We search 11 crystals that contain oxygen for a maximum zone-centre phonon frequency without LO shift of 845 cm⁻¹, within 20 cm⁻¹, calculating one candidate at a time with LDA in CP2K.

We begin from the mean nearest-neighbour distances obtained in earlier calculations, shown for each candidate in the table that follows.

```
candidate,structure,mean nearest-neighbour distance (Å)
TiO2,rutile,1.928
BSbO4,I-4,1.537
B3SbO6,C2,1.432
CuBiO2,Pma2,1.973
BiO2,C2/c,2.117
Y2SnPbO6,R-3,2.128
CdNiO4,Imma,1.725
Y2ScAlO6,R-3,1.961
PbTiO3,cubic perovskite,2.103
CuO,P4_2/mmc,1.918
CaIn2O4,spinel,2.192
```

To decide which candidate to try, we rely on earlier results for crystals that contain oxygen, in which those with a larger mean nearest-neighbour distance mostly have a lower maximum zone-centre phonon frequency without LO shift.

The search starts with BiO2, for which the result is 633 cm⁻¹. The result is too low, so we pick TiO2, which has a smaller mean nearest-neighbour distance of 1.928 Å. Its calculation gives 825 cm⁻¹. The search is thus finished after two runs, since this crystal is the one we set out to find.